Search over biaxial strain in the (0001) plane for a target mean nearest-neighbour distance of Zn3Pt3Sn2 (P-6m2)

The target is a mean nearest-neighbour distance of 2.7148 Å for Zn3Pt3Sn2 (P-6m2), with a tolerance of 0.0030 Å. The setting varied is biaxial strain in the (0001) plane, and each point is calculated with PET-OMat-S in UPET. No settings other than -1.5, 0, +1.5 and +3 % can be run.

We start at 0 % and obtain 2.7226 Å.

The value is above the target. To see the direction of change, the next run is at +1.5 %, which gives 2.7096 Å. No available setting reaches the target of 2.7148 Å within the tolerance. The target lies between the results at the neighbouring settings 0 % and +1.5 %, but neither is close enough. The closest is +1.5 %, with 2.7096 Å. A straight line between the two results reaches 2.7148 Å at about +0.9 %.